Target: a mean nearest-neighbour distance of 1.997 Å for Mn2NiSnO6 (R3), within 0.002 Å. Parameter: biaxial strain in the (0001) plane. Method: PBE in VASP. Only the settings -1.5, 0, +1.5 and +3 % can be run.

Run 1 at +1.5 % gives 2.009 Å.

The current result is too high. Since stretching a crystal usually moves its atoms apart, the next run uses 0 %, on the side this indicates. It gives 1.997 Å. This is within the tolerance, and the search ends.